For Cs2SnI4BrCl (I4mm), I look for the biaxial strain in the (001) plane that brings the band gap to 1.251 eV, with a tolerance of 0.020 eV. Each run is an HSE03 calculation in VASP. For the structures themselves I relied on a prior relaxation with r2SCAN. The settings at which I am able to carry out runs are -1.5, 0, +1.5 and +3 %.

I start with a run at 0 % and obtain 1.106 eV. The value so far is too low, but I do not yet know which way to go. A second run at +1.5 % gives 1.244 eV. This result lies within the tolerance of the target value, so no further run is needed.